At which share of Ga replaced by In does the lattice parameter c of Sc3Al3Ga5BN12 (P31m) reach 10.7718 Å, within 0.0200 Å? We answer this with PET-OMat-S calculations in UPET. Runs are only possible at the settings 0, 40, 60, 80 and 100 %.

We start at 40 % and obtain 10.5177 Å.

The value is too low. With a single point the direction is unclear, so we try 0 %, which gives 10.3749 Å.

Wrong direction. A run at 60 %, on the opposite side, yields 10.6228 Å.

The last two runs, joined by a straight line, point to about 96 %. The closest setting we can use is 100 %, giving 10.7815 Å.

This meets the target of 10.7718 Å within tolerance, and the search ends after four runs in total.